Using PET-OMat-S in UPET, we calculate the Debye temperature of 12 crystals of four elements one after the other until one reaches 446 K within 10 K.

Before any calculation, we have the mean atomic mass of every candidate, as follows.

```
candidate,structure,mean atomic mass (u)
AlGaInTe3,C2/m,99.05
Al2GaSbP2,Cm,51.23
Ag4TeSeS4,Cm,76.63
ScGaInN3,Imm2,45.25
Hf2NiRuSi2,R-3m,95.49
TlAgTeS,P1,117.98
ZnSiSbAs,Pc,72.54
CoCu2GeTe4,I-42m,96.13
BaAl9FeNi,P-6m2,41.23
Cd3Pt3SnSb,Pm,145.37
BeCd4Te4Se,R3m,104.80
CuAuPd4Sn2,Pmmm,115.45
```

The choice of the next candidate follows a trend seen in earlier results for crystals of four elements: a higher mean atomic mass mostly comes with a lower Debye temperature.

For Hf2NiRuSi2, our first candidate, the calculation yields 284 K.

Too low a value calls for a lower mean atomic mass. With 51.23 u, Al2GaSbP2 fits, and its calculation yields 381 K.

Since the result falls short of the target, the next candidate has a lower mean atomic mass. We take BaAl9FeNi (41.23 u) and find 489 K.

A straight line through the last two results puts the target at a mean atomic mass of about 45.21 u. Among the remaining candidates, ScGaInN3 comes nearest (45.25 u), and it gives 443 K.

The crystal therefore satisfies the condition, and the search stops here.